Finding the biaxial strain in the (001) plane at which MgW (Cmmm) reaches a target Fermi velocity

At what biaxial strain in the (001) plane is the Fermi velocity of MgW (Cmmm) equal to 5.29 ×10⁵ m/s, within 0.02 ×10⁵ m/s? We answer with PBEsol runs in VASP 6.6.1. Only the settings -1.5, -0.75, 0, +0.75 and +1.5 % can be used for runs.

The first run, at 0 %, gives 5.08 ×10⁵ m/s. This is too low, and one run cannot show which way to go, so a second run is made at -0.75 %. It gives 5.17 ×10⁵ m/s. Drawing a straight line through the last two points puts the target near -1.75 %. We run the nearest setting, -1.5 %, and get 5.28 ×10⁵ m/s. This lies within the tolerance, so the search ends after three runs.